Screening crystals that contain oxygen by band gap

We calculate the band gap of 8 crystals that contain oxygen one after the other with TPSSh in VASP, until a value lies within 0.040 eV of 1.397 eV. Already available is the mean atomic mass of every candidate, as shown below.

```
candidate         mean atomic mass (u)
KNbO3 (P4mm)                      36.0
CaAlAsO (P6_3mc)                  39.5
YAlCO (P6_3mc)                    36.0
NaNbO3 (P4mm)                     32.8
YInCO (P6_3mc)                    57.9
CsNbO3 (P4mm)                     54.8
CaInAsO (P6_3mc)                  61.5
GaAgO2 (R-3m)                     52.4
```

Within crystals that contain oxygen, earlier results link a higher mean atomic mass to a smaller band gap in most cases. Candidates are chosen with this in mind.

The search begins with YAlCO, which gives 1.998 eV.

The result exceeds the target. Moving to a higher mean atomic mass, we take GaAgO2 (52.4 u), which gives 1.478 eV.

The last two results, on a straight line, place the target near a mean atomic mass of 55.0 u. We take CsNbO3, the closest of the rest at 54.8 u, and obtain 2.524 eV.

Contrary to the rule of thumb, CsNbO3 lies further from the target than the previous candidate. The mean atomic mass evidently does not decide the outcome alone, and the search goes on. To bring the value down, CaInAsO is chosen for its higher mean atomic mass of 61.5 u. It yields 1.421 eV.

This crystal meets the target of 1.397 eV, and the search stops here.